I sought the strain along [001] under uniaxial stress at which the transverse strain of MnCoB2 (Pmn2_1) reaches -0.31 % within 0.07 %, using PBE calculations in VASP. Calculations can be carried out only at the following settings: -2.4, -1.2, +1.2 and +2.4 %.

The initial calculation at -1.2 % resulted in 0.36 %. It is known that a crystal that is stretched in one direction usually shrinks across it. As my value so far was too high, I moved to +1.2 %, where the calculation gave -0.35 %. This lies within the tolerance around the target of -0.31 %, so I ended the search after two runs.